Finding the biaxial strain in the (001) plane that gives Ba2SrTi3O9 (Cmmm) a target strain normal to the plane

At what biaxial strain in the (001) plane does the strain normal to the plane of Ba2SrTi3O9 (Cmmm) reach -1.297 %, to within 0.100 %? This is answered with a series of PBEsol calculations in VASP 6.6.1. Calculations can be carried out only at -2, -1, +1 and +2 %, so any answer is restricted to these settings.

At -1 %, the initial run yields 0.685 %. Because a crystal that is stretched in a plane usually gets thinner across it and the current value is too high, the workflow selects +2 % as the next setting. It returns -1.245 %. This lies within the tolerance, so the search ends.